## Selection among crystals with the wurtzite structure by band gap

Which of 8 crystals with the wurtzite structure has a band gap of 2.065 eV within 0.100 eV? Candidates are calculated one at a time with r2SCAN+rVV10 in VASP. Structural relaxation was done separately, with PBE, prior to these calculations. Each candidate's mean atomic mass is available in advance, as listed:

```
candidate  mean atomic mass (u)
WAs                         129
HfN                          96
GaN                          42
InSb                        118
SiC                          20
InP                          73
SnC                          65
GeC                          42
```

Earlier results for crystals with the wurtzite structure show that a higher mean atomic mass mostly goes with a smaller band gap. This guides the choice among crystals with the wurtzite structure.

Starting with SiC, the calculated band gap is 2.642 eV.

The result is above the target, so the next candidate has a higher mean atomic mass: GaN, at 42 u. It gives 2.056 eV.

This crystal satisfies the requirement, so no further candidates are checked. Total: two runs.